Which strain along [010] under uniaxial stress gives GeSn3O8 (C2/m) a minimum direct gap of 3.559 eV? A deviation of up to 0.010 eV is accepted. The minimum direct gap is calculated with PBE0@PBE in GPAW 26.7.0. Before these calculations, each structure was relaxed with PBEsol. Only -2.4, -1.6, -0.8 and 0 % are open to calculation.

At 0 %, the result is 3.421 eV. The result is too low, and the first run sat at the edge of the range. So only one direction is left. Running -0.8 % gives 3.487 eV. A straight line through the last two runs reaches the target near -1.67 %. The nearest available setting is -1.6 %, which gives 3.553 eV. That is within the tolerance, so no further run is needed. Total: three runs.